### Finding the biaxial strain in the (001) plane that gives SrTiO3 (cubic perovskite) a target electronic permittivity

Using the unnamed code at the r2SCAN+D3(BJ) level, we search for the biaxial strain in the (001) plane that brings the electronic permittivity of SrTiO3 (cubic perovskite) to 5.642 within 0.006. Runs are available at 0, +1.5, +3 and +4.5 % and at no intermediate values.

We start at 0 % and obtain 5.625.

Here the first setting, taken from one end of the range, gave too low a result. Consequently, the search moves to +3 %, which gives 5.690.

The target lies between the results at 0 % and +3 %, so +1.5 % is tried next. It gives 5.656.

For the target of 5.642, the two neighbouring settings 0 % and +1.5 % give results on either side, both outside the tolerance. Closest among them is +1.5 %, with 5.656. Drawing a straight line between the two results gives about +0.8 %.